Screening crystals of space group Cc for a target minimum direct gap

Using LDA in GPAW 26.7.0, the minimum direct gap is calculated for candidates from 8 crystals of space group Cc in turn until one lies within 0.100 eV of 1.723 eV.

For each candidate, the formation energy from earlier calculations is given below.

| candidate | formation energy (eV/atom) |
|---|---|
| Zn3SeS2 | -0.8272 |
| ZnCdSb3I | -0.2014 |
| Ga2S3 | -0.7551 |
| TiSiN2O | -1.9336 |
| HfSiN2O | -2.0760 |
| Ga2Te3 | -0.2673 |
| SiGeN2O | -1.3514 |
| MgZn2S3 | -1.1036 |

The candidates are crystals of space group Cc. For such crystals of space group Cc, earlier results link a higher formation energy with a smaller minimum direct gap in most cases. The choice relies on this link.

The first calculation, for TiSiN2O, yields a minimum direct gap of 2.555 eV.

To bring the value down, SiGeN2O is calculated next, with a higher formation energy of -1.3514 eV/atom. It yields 3.931 eV.

For SiGeN2O, the result departs from the rule of thumb and moves away from the target. Factors besides formation energy play a role here. The search proceeds. To bring the value down, Ga2Te3 is calculated next, with a higher formation energy of -0.2673 eV/atom. It yields 0.514 eV.

Fitting a straight line to the last two points gives a target formation energy near -0.6509 eV/atom. Ga2S3, with -0.7551 eV/atom, is the nearest candidate left and gives 1.656 eV.

The result matches the target of 1.723 eV within the tolerance, so this crystal is the one sought.